Biaxial strain in its plane needed for a given minimum direct gap of MoS2 (single layer)

The question is at which biaxial strain in its plane the minimum direct gap of MoS2 (single layer) reaches 1.669 eV, within 0.020 eV. Calculations with r2SCAN in GPAW answer it. Runs are available only at -1.6, -0.8, 0, +0.8 and +1.6 %.

The search starts at 0 %. The result is 1.758 eV.
The result is too high. To learn the direction, a second run is made at -0.8 %. It gives 1.851 eV.
The last two runs, joined by a straight line, point to about +0.77 %. The next run is at +0.8 %, the nearest setting. It gives 1.667 eV.
This value lies close enough to the target of 1.669 eV. The search is complete.